Finding a crystal with a given minimum direct gap among crystals that contain gallium

We want to find, among 12 crystals that contain gallium, one with a minimum direct gap of 1.477 eV, give or take 0.070 eV. Candidates are calculated one after another with PBEsol in VASP. We already have the mean atomic mass for all the candidates. It is given in the table below.

```
candidate           structure  mean atomic mass (u)
ScGaO3       cubic perovskite                 32.54
Ga5InAs3P3                 Cm                 65.09
AlGa4In2N7               Imm2                 45.25
MgScGa3CdO8               R3m                 37.06
LaSc5GaN7                  Cm                 37.96
NbGaPb2O6                Amm2                 67.30
GaInO3                 I4/mcm                 46.51
Lu2AlGaS5O                 Cm                 62.29
Ga2AsP                  P-4m2                 61.34
AlGa2N3                  Imm2                 34.74
Sc3Al4GaN8                 Cm                 26.54
GaAlP2                 Pmc2_1                 39.66
```

In earlier work on crystals that contain gallium, the minimum direct gap has generally been smaller where the mean atomic mass is higher, so we pick candidates with that in mind. We start with Sc3Al4GaN8, which gives 3.203 eV. This is above the target, so we move to a crystal with a higher mean atomic mass, namely GaInO3 (46.51 u), which gives 0.499 eV. The last two results, taken on a straight line, reach the target at a mean atomic mass of approximately 39.29 u. The candidate closest to this value is GaAlP2 (39.66 u), for which the result is 1.503 eV. With 1.503 eV, GaAlP2 meets the target of 1.477 eV, after three runs in total.